### Fe2SiGe (P2_1): finding the right pressure for a target lattice parameter b

What pressure puts the lattice parameter b of Fe2SiGe (P2_1) at 4.548 Å? Within 0.002 Å is good enough. We try settings one by one with PBE in VASP. The choices are 0, 1.5, 3 and 4.5 GPa. Those are the only settings we can run.

We start at 0 GPa. That gives 4.565 Å. So far the value is too high. We know that pressure usually shortens the lattice parameters. So the next setting is 1.5 GPa. It gives 4.553 Å. The value moved toward the target but stopped short. So we try 3 GPa, further along. It gives 4.541 Å. Look at 1.5 GPa and 3 GPa. They are next to each other, and 4.548 Å lies between their results. But neither is within the tolerance. 1.5 GPa is closer, with 4.553 Å. If we join the two results with a straight line, we reach 4.548 Å at roughly 2.1 GPa.

Let's put all the runs in one table, first to last.

```
pressure (GPa)	b (Å)
0	4.565
1.5	4.553
3	4.541
```